# Which of the crystals of two elements has the wanted minimum direct gap?

Which of 15 crystals of two elements has a minimum direct gap of 5.82 eV, within 0.20 eV? We calculate the minimum direct gap for one candidate at a time with PBE+D3 in VASP. Each candidate comes with a known mean atomic mass, as listed below.

```json
[
  {"candidate": "Bi2Te3", "structure": "R-3m", "mean atomic mass (u)": 160.2},
  {"candidate": "GaSe", "structure": "P-6m2", "mean atomic mass (u)": 74.3},
  {"candidate": "GeSe2", "structure": "Ibam", "mean atomic mass (u)": 76.9},
  {"candidate": "As2Se3", "structure": "R-3m", "mean atomic mass (u)": 77.4},
  {"candidate": "SiO2", "structure": "Ima2", "mean atomic mass (u)": 20.0},
  {"candidate": "CdCl2", "structure": "R-3m", "mean atomic mass (u)": 61.1},
  {"candidate": "Mg3Sb2", "structure": "Pn-3m", "mean atomic mass (u)": 63.3},
  {"candidate": "CaF2", "structure": "fluorite", "mean atomic mass (u)": 26.0},
  {"candidate": "Si3N4", "structure": "P6_3/m", "mean atomic mass (u)": 20.0},
  {"candidate": "AlN", "structure": "rock salt", "mean atomic mass (u)": 20.5},
  {"candidate": "Mg3P2", "structure": "Pn-3m", "mean atomic mass (u)": 27.0},
  {"candidate": "AgCl", "structure": "rock salt", "mean atomic mass (u)": 71.7},
  {"candidate": "SnO2", "structure": "I4_1/amd", "mean atomic mass (u)": 50.2},
  {"candidate": "Na2O", "structure": "antifluorite", "mean atomic mass (u)": 20.7},
  {"candidate": "SnSe2", "structure": "Ibam", "mean atomic mass (u)": 92.2}
]
```

Previous results for crystals of two elements point to a simple trend, in which those with a higher mean atomic mass mostly have a smaller minimum direct gap. The choice of candidates follows this trend. The first candidate is As2Se3, and its minimum direct gap comes out as 0.32 eV. The result is below the target, so we pick a crystal with a lower mean atomic mass. SiO2, at 20.0 u, gives 5.89 eV. This crystal meets the target of 5.82 eV within the tolerance, which ends the search after two runs.